Using VASP 6.6.1 with PBE, I looked for the share of Ba replaced by Pb at which the volume per atom of BaZnO2 (P3_121) came to 17.578 Å³, allowing a deviation of 0.070 Å³. Runs were possible at 0, 33.3, 66.7 and 100 % and at no other settings.

The first run, at 100 %, gave 16.156 Å³.

The result from the first run, made at an end setting, was too low. Because no setting existed past that end, the search could only continue in one direction, and 66.7 % gave 16.640 Å³.

Drawing a straight line through the last two results put the target at roughly 2 %, so I ran the closest available setting, 0 %. It gave 17.556 Å³.

With that run inside the tolerance, the search was complete after three runs.